Question: at which shear strain between [010] and [001] does Ga4GeO8 (C2/m) reach an effective hole mass of 2.95 mₑ, to within 0.01 mₑ? The answer comes from LDA calculations run in SIESTA 5.4.2. Before these calculations, all structures had been relaxed with r2SCAN. Keep in mind that results exist only at 0, +2.25, +4.5 and +6.75 %.

The first run, at +4.5 %, gives 2.97 mₑ. Too high so far. To see which way the value moves, we add a run at +6.75 %, which gives 2.95 mₑ. That result is within the tolerance, which ends the search.